Matching a prescribed Young's modulus within a set of crystals that contain cadmium

Calculations with Stillinger-Weber in LAMMPS 22 Jul 2025 are used, one candidate at a time, to find which of 11 crystals that contain cadmium has a Young's modulus of 49 GPa to within 1 GPa. The table below lists the mean nearest-neighbour distance of each candidate, taken from earlier calculations.

| candidate | structure | mean nearest-neighbour distance (Å) |
|---|---|---|
| Zn8Cd2Te5Se4S | Pm | 2.51 |
| Cd3Hg3Se2S4 | Cm | 2.54 |
| Cd4SeS3 | P3m1 | 2.53 |
| Zn4CdS5 | I-4m2 | 2.37 |
| CdHg5Te3S3 | P3m1 | 2.61 |
| Zn3CdS4 | P3m1 | 2.35 |
| Zn3CdTeSe2S | Cm | 2.46 |
| Cd5Te2SeS2 | R3m | 2.61 |
| Zn3CdHg2Te6 | Cm | 2.69 |
| Zn6CdHgS8 | P3m1 | 2.36 |
| Cd6TeSe3S2 | P31m | 2.59 |

Among crystals that contain cadmium, a larger mean nearest-neighbour distance has mostly gone with a lower Young's modulus in earlier results, and the choice of candidates follows this.

First, Zn4CdS5 is calculated, giving a Young's modulus of 70 GPa. The result is too high, so the next candidate should have a larger mean nearest-neighbour distance: Cd3Hg3Se2S4, at 2.54 Å, which gives 76 GPa. The result for Cd3Hg3Se2S4 moved away from the target, against the rule of thumb, so mean nearest-neighbour distance is not all that counts. The search continues. Since the value is too high, a crystal with a larger mean nearest-neighbour distance is chosen next. This is Zn3CdHg2Te6, with 2.69 Å, and it gives 50 GPa. This crystal is therefore the one that was sought.